We searched 12 films that contain tin for one with an ionisation energy of 5.37 eV, within 0.10 eV, calculating the ionisation energy of each candidate in turn with PBEsol in VASP 6.6.1. All structures used here had first been relaxed with PBE. The band gap of each candidate was already known from earlier calculations and is listed below.

| candidate | crystal structure | film | band gap (eV) |
|---|---|---|---|
| SnGeSiC(11-20) | R3m | 7.5 Å | 0.2 |
| SiGeSn(010) | Cm | 8.4 Å, H-capped | 1.1 |
| Si6SnC(11-20) | R3m | 3.8 Å | 0.2 |
| Sn4PbTe5(110) | I4/mmm | 6.4 Å | 0.6 |
| Si2SnO6(001) | C2/c | 5.1 Å | 1.8 |
| GeSnO4(010) | Cmmm | 10.0 Å | 0.8 |
| Si4Ge2SnC3(11-20) | R3m | 3.5 Å | 0.6 |
| SnPb4SeS4(100) | I4mm | 8.5 Å | 1.2 |
| Sn3N4(0001) | P6_3/m | 3.5 Å | 1.1 |
| Ge2SnTeSe2(11-20) | P3m1 | 8.3 Å | 0.8 |
| Si2Sn(010) | Imm2 | 12.4 Å, H-capped | 0.5 |
| Si2GeSn(11-20) | R3m | 6.2 Å, H-capped | 1.3 |

The choice of the next candidate followed earlier results for films that contain tin, in which a larger band gap was mostly accompanied by a higher ionisation energy.

First, Si2Sn(010) was calculated, giving an ionisation energy of 4.45 eV.

The value fell short of the target, so the search turned to a crystal with a larger band gap, Si2GeSn(11-20) at 1.3 eV. The result was 4.76 eV.

That was too low, so a crystal with a larger band gap came next: Si2SnO6(001), whose band gap was 1.8 eV. It gave 6.95 eV.

The search was closed after three runs without a result. Judging by the computed values and the rule used to choose candidates, the wanted band gap lay between 1.3 eV and 1.8 eV. None of the untried candidates had a band gap in that interval. Si2GeSn(11-20)'s value of 4.76 eV was the closest one reached.